### Target volume per atom for Hf3WO8 (Cmmm): search over biaxial strain in the (001) plane

At which biaxial strain in the (001) plane does the volume per atom of Hf3WO8 (Cmmm) reach 12.12 Å³, within 0.01 Å³? Calculations with PET-MAD-S 1.6 in UPET answer this. The available settings are -1.5, -1, -0.5 and 0 %. Runs at other settings are not possible.

The search starts at 0 % with a result of 12.26 Å³. The value is too high, and stretching a crystal usually gives it more volume. The next setting is therefore -1 %, with a result of 12.17 Å³. From a straight line through the last two results, the target lies near -1.56 %. At -1.5 %, the closest available setting, the result is 12.12 Å³. The result lies within the tolerance of the target, and the search stops after three runs.